# Searching over the share of Ge replaced by Pb to reach a target gap between filled and empty levels for GeO2 (rutile)

Our goal was a gap between filled and empty levels of 1.4 eV, within 0.1 eV, for GeO2 (rutile). The question was which share of Ge replaced by Pb gave this, and we found out by calculation with HLE16 in VASP. The structures used here came from an earlier relaxation with HSE06. We restricted ourselves to 0, 6.25, 12.5 and 25 %, because no calculations could be carried out at any other setting.

Our first run was at 6.25 %. It gave 1.7 eV. The result was too high. With only one point we could not know which way to go, so a second run at 25 % followed. It gave 0.9 eV. A linear estimate from the last two runs put the target near 13.3 %. We used 12.5 %, the closest setting we could take, and obtained 1.3 eV. The value lay within the tolerance, and the search was complete after three runs.